Using PBE in VASP, we look for the biaxial strain in the (001) plane at which Si2GeSnO8 (P1) reaches a density of 3.11 g/cm³, allowing 0.01 g/cm³ either way. Only a fixed set of settings is available for runs, namely -0.5, 0, +0.5 and +1 %.

At 0 %, the first calculation gives 3.17 g/cm³.

We know that stretching a crystal usually lowers its density. With the current value too high, that points toward +1 %, which comes out at 3.11 g/cm³.

That meets the target: at +1 % we get 3.11 g/cm³, close enough to 3.11 g/cm³. It took two runs in total.